Calculations with PBEsol in VASP are used to find the biaxial strain in the (001) plane at which the volume per atom of Mg3Br4F2 (I4/mmm) comes to 26.076 Å³, to within 0.080 Å³. Calculations are available only at -1.2, 0, +1.2 and +2.4 %.

A first calculation at 0 % yields 25.004 Å³.

So far the result is too low. It is known that stretching a crystal usually gives it more volume. The search therefore moves to +2.4 %, and the result there is 26.123 Å³.

This lies within the tolerance, and no further runs are required.

By interpolation between the runs, the exact target of 26.076 Å³ would correspond to about +2.30 %.